## Tuning the ionisation energy of Si (diamond) by varying the thickness of a hydrogen-capped film with (110) faces

For Si (diamond), which thickness of a hydrogen-capped film with (110) faces gives an ionisation energy of 5.115 eV, to within 0.030 eV? Calculations with HSE06@PBE, run in GPAW, will tell us. Structural relaxation was done beforehand, with PBEsol. Calculations are possible at 3.8, 7.7, 11.5 and 15.4 Å, but not at any setting in between.

Starting at 15.4 Å, we obtain 4.994 eV.

At the extreme setting the value is too low. With no setting further out to try, the search has to continue on the opposite side, and 7.7 Å is the next candidate. Its result is 5.123 eV.

As this falls within the tolerance, we stop the search, having made two runs in total.